The task here is to find, among 9 crystals of space group R3m, a crystal whose minimum direct gap is 3.3 eV within 0.1 eV. Each candidate is calculated in turn with PBE+D4 in VASP 6.6.1.

We begin from the volume per atom of the candidates, taken from earlier calculations and given in the table that follows.

<table>
<tr><th>candidate</th><th>volume per atom (Å³)</th></tr>
<tr><td>SiC</td><td>10.295</td></tr>
<tr><td>GaInSe3</td><td>25.284</td></tr>
<tr><td>ZnCdSe2</td><td>25.628</td></tr>
<tr><td>GaInS2</td><td>23.511</td></tr>
<tr><td>MgAlInO4</td><td>11.284</td></tr>
<tr><td>MgCdS2</td><td>23.697</td></tr>
<tr><td>GaSe</td><td>24.047</td></tr>
<tr><td>Al2AsP</td><td>21.456</td></tr>
<tr><td>GaInSe2</td><td>26.585</td></tr>
</table>

Earlier results for crystals of space group R3m show that those with a larger volume per atom mostly have a smaller minimum direct gap. We use this to guide the choice among the candidates. For GaInS2, the first candidate, the calculation yields 0.9 eV. The result lies below the target, and we therefore turn to a crystal with a smaller volume per atom: SiC, whose volume per atom is 10.295 Å³. It gives 3.2 eV. Since the result falls within the tolerance, the search ends with this crystal.